This section looks for a crystal among 10 crystals that contain antimony whose transverse speed of sound is 1.78 km/s, give or take 0.05 km/s. Candidates are calculated one by one with PET-OMat-S in UPET. The mean atomic mass is already known for each candidate and is listed below.

<table>
<tr><th>candidate</th><th>structure</th><th>mean atomic mass (u)</th></tr>
<tr><td>SiSb</td><td>rock salt</td><td>74.92</td></tr>
<tr><td>AlGaInSb3</td><td>P3m1</td><td>96.13</td></tr>
<tr><td>Al3GaSbAs3</td><td>R3m</td><td>62.15</td></tr>
<tr><td>Ga6Sb3AsP2</td><td>P31m</td><td>76.71</td></tr>
<tr><td>YSb</td><td>rock salt</td><td>105.33</td></tr>
<tr><td>In4SbAs2P</td><td>Pmm2</td><td>95.23</td></tr>
<tr><td>GaBSbP</td><td>I2_12_12_1</td><td>58.32</td></tr>
<tr><td>In2Au2SnSb</td><td>R3m</td><td>144.01</td></tr>
<tr><td>BaCaLi2Sb2</td><td>P-3m1</td><td>72.47</td></tr>
<tr><td>Ga4In4BiSb3As4</td><td>R3m</td><td>100.76</td></tr>
</table>

The choice is guided by earlier results for crystals that contain antimony: those whose mean atomic mass is higher mostly have a transverse speed of sound that is lower.

The search opens with Ga6Sb3AsP2, and its transverse speed of sound is 2.52 km/s. Too high, so a higher mean atomic mass is called for. The next choice is YSb, at 105.33 u, and it yields 2.31 km/s. Since the result is above the target, the next candidate should have a higher mean atomic mass. We pick In2Au2SnSb (144.01 u), which gives 0.83 km/s. The search ended without a match. Going by the results so far and the rule that guided the search, the wanted crystal should have a mean atomic mass between 105.33 u and 144.01 u, but none of the untried candidates falls in that range. The closest result was that of YSb, at 2.31 km/s.